**Biaxial strain in the (001) plane as a control on the in-plane stress of W (bcc)**

We ask at which biaxial strain in the (001) plane the in-plane stress of W (bcc) reaches 10.1 GPa, within 1.0 GPa, and answer this with calculations using PBE in CP2K 2026.2. We restrict the runs to -2, -1, +1 and +2 %, and no intermediate settings are computed.

The search starts at -2 %, where the result is -11.7 GPa. The current result is too low, and more stretching needs more tensile stress. The next run therefore uses +1 % and yields 5.3 GPa.

A straight line through the last two runs reaches the target at about +1.8 %. The nearest available setting is +2 %, and it gives 10.3 GPa. With this result inside the tolerance, the search concludes.